**Crystals of three elements: screening by minimum direct gap**

Target minimum direct gap: 1.95 eV, within 0.10 eV. Candidates: 12 crystals of three elements. Calculated one by one, LDA+U, VASP 6.6.1. Geometry came from an earlier relaxation with PBEsol, not with the method used here. Candidates and their mean atomic mass, known in advance:

```
candidate  structure  mean atomic mass (u)
Mg2Pt3O8      P6_3mc                  58.6
SiCO4           P2_1                  17.3
K2NiF6         Fm-3m                  27.9
ZnSnO3           R3c                  46.4
CrAg2O4         Cmcm                  47.4
Mg2Ni3O8      P6_3mc                  27.1
GeTeO4          Cmmm                  44.0
FeTeS         Pmn2_1                  71.8
SnTeO4          Cmmm                  51.7
TiGeO4        I4_1/a                  30.7
Rb2NiF6        Fm-3m                  38.2
MgCr2O4     I4_1/amd                  27.5
```

For crystals of three elements, a higher mean atomic mass mostly goes with a smaller minimum direct gap. That is from earlier results. We use it to pick the next candidate.

Began with CrAg2O4, which gives 1.13 eV.

Too low a result points to a lower mean atomic mass, and Rb2NiF6, at 38.2 u, is calculated next, yielding 2.21 eV.

From the last two results, a straight line points to a mean atomic mass of about 40.4 u. Ran GeTeO4 (44.0 u): 1.66 eV.

Search stopped. The results so far and the search rule say the wanted crystal should have a mean atomic mass between 38.2 u and 44.0 u. No untried candidate falls in that range. Closest result: Rb2NiF6, with 2.21 eV.